## Finding among films that contain tellurium a crystal with a target ionisation energy

Out of 14 films that contain tellurium, the aim was to find one with an ionisation energy of 5.678 eV, allowing 0.060 eV. Candidates were calculated one after another with HSE06@PBE in GPAW 26.7.0. The structures used here had first been relaxed with a different method, PBE.

Earlier calculations had given the band gap for every candidate. These values are collected in the following table.

\begin{tabular}{lrrr}
\hline
candidate & crystal structure & film & band gap (eV) \\
\hline
ZnCdTeSe(11-20) & P3m1 & 6.5 Å & 2.512 \\
Ge2SnTe2Se(010) & Cm & 4.2 Å & 1.184 \\
Mg2TeSe(001) & – & 12 Å, Se at the surface & 1.734 \\
Cs2TeC2SN2(100) & – & 8 Å, Te at the surface & 4.344 \\
Na2Ag4Te3(110) & – & 8 Å, Ag at the surface & 0.953 \\
Sr3Cd3Ge3Te8S4(100) & – & 13 Å, S at the surface & 1.338 \\
SnPbTeS(11-20) & R3m & 6.6 Å & 0.789 \\
Pb2TeS(110) & P4/mmm & 12.6 Å & 0.966 \\
Li2Te(111) & antifluorite & 11.3 Å & 3.515 \\
Ge5Te4S(010) & Cm & 4.2 Å & 1.235 \\
CdPbTeS(11-20) & R3m & 4.3 Å & 2.855 \\
Cd3Te2S(100) & I-4m2 & 6.8 Å & 1.860 \\
CsLiTeO4(100) & I-4 & 6.0 Å & 4.920 \\
As2Te3(100) & C2/m & 20.9 Å & 0.864 \\
\hline
\end{tabular}

Earlier data on films that contain tellurium showed a larger band gap mostly paired with a higher ionisation energy. The next candidate was chosen with this in mind. We began with Li2Te(111) and obtained 5.041 eV. Since the value was below the target, the search moved to a larger band gap with CsLiTeO4(100), at 4.920 eV, which gave 7.662 eV. According to a straight line through the two latest points, the target corresponded to a band gap near 3.856 eV. We chose Cs2TeC2SN2(100), whose band gap of 4.344 eV came closest, and obtained 5.694 eV. This crystal met the target within the tolerance, and the search ended after three runs.